Among 12 crystals of space group R3m, we search for one whose elastic constant C11 is 99 GPa within 3 GPa. The candidates are calculated one by one with Stillinger-Weber, using LAMMPS 22 Jul 2025. We start from results that are already available. Earlier calculations give the following values of mean nearest-neighbour distance for the candidates.

| candidate | mean nearest-neighbour distance (Å) |
|---|---|
| Zn5Cd2Te7 | 2.6586 |
| Zn5TeSeS3 | 2.3983 |
| Cd7Se3S4 | 2.5474 |
| Cd6Hg2Te6SeS | 2.6788 |
| Cd4HgSe4S | 2.5910 |
| Cd2Hg5S7 | 2.5321 |
| ZnHg7Te5Se3 | 2.6826 |
| Zn2CdHgTe4 | 2.6893 |
| Zn4CdSeS4 | 2.3734 |
| Hg5Te2Se2S | 2.6479 |
| Hg5TeSeS3 | 2.5761 |
| Zn3CdSeS3 | 2.3961 |

In crystals of space group R3m, as earlier results show, the elastic constant C11 mostly decreases as the mean nearest-neighbour distance becomes larger. This served as our guide in the search. The first candidate is Cd7Se3S4, and its elastic constant C11 comes out as 109 GPa. Since the value is too high, the next choice is Cd4HgSe4S, with a larger mean nearest-neighbour distance of 2.5910 Å. Its result is 98 GPa. Since this crystal meets the target, we stop here.